# Which strain along [001] under uniaxial stress brings GaInP2 (P-4m2) to the desired phonon-limited electron mobility at 300 K along the stress

I looked for the strain along [001] under uniaxial stress at which GaInP2 (P-4m2) has a phonon-limited electron mobility at 300 K along the stress of 2509.5 cm²/(V s), allowing 10.0 cm²/(V s) either way, using r2SCAN in VASP. For the mobility, the bands were fitted to HSE06 in VASP, and the electron–phonon couplings come from a GGA in Quantum ESPRESSO. Only the settings -1, -0.5, 0, +0.5 and +1 % can be run, and no values in between.

A first run at 0 % gave a value of 2539.0 cm²/(V s). This value is too high. As one run does not show which way to go, I tried +0.5 % next, which gave 2589.4 cm²/(V s). On a straight line through the two latest runs, the target falls at about −0.29 %. The run at −0.5 %, the closest available, gave 2476.8 cm²/(V s). Neither −0.5 % nor 0 % gives a result within the tolerance, although these two settings are neighbours and their results lie on either side of 2509.5 cm²/(V s). Of the two, 0 % comes closest with 2539.0 cm²/(V s). Interpolating linearly between them would put 2509.5 cm²/(V s) at about −0.24 %.